**Which of the crystals that contain oxygen has the wanted maximum zone-centre phonon frequency without LO shift?**

Which of 13 crystals that contain oxygen has a maximum zone-centre phonon frequency without LO shift of 397 cm⁻¹, within 10 cm⁻¹? To answer this, we calculate the maximum zone-centre phonon frequency without LO shift with LDA in the unnamed code, one candidate at a time.

We begin with what is already known. Earlier calculations provide the bulk modulus for every candidate, and these values are collected here.

```
candidate           bulk modulus (GPa)
SrBiClO2 (Cmcm)                   53.2
Zn6WO8 (Fm-3m)                   136.2
ScAlO3 (P6_3/mmc)                219.8
TiIrO4 (Cmmm)                    281.2
HfSiGe2O8 (Cmm2)                 256.6
Sc2CdSnO6 (P-6m2)                150.3
CaBiAsO6 (P312)                  113.4
Rb2TaNbO6 (P4/mmm)               209.2
Ba2I2O (Ibam)                     31.0
TeSO6 (R-3)                      151.2
HfSiGe2O8 (C2/m)                 255.7
HfTi2Pb3O9 (Cm)                  127.0
BaSrTiSnO6 (Pmm2)                164.4
```

Since earlier results for crystals that contain oxygen show that a higher bulk modulus mostly goes with a higher maximum zone-centre phonon frequency without LO shift, we can use the bulk modulus to guide the choice.

1. The first candidate is TeSO6, with a maximum zone-centre phonon frequency without LO shift of 809 cm⁻¹.
2. Too high. Ba2I2O, with a lower bulk modulus of 31.0 GPa, comes next. It yields 396 cm⁻¹.

That is close enough to 397 cm⁻¹, and the search ends with this crystal.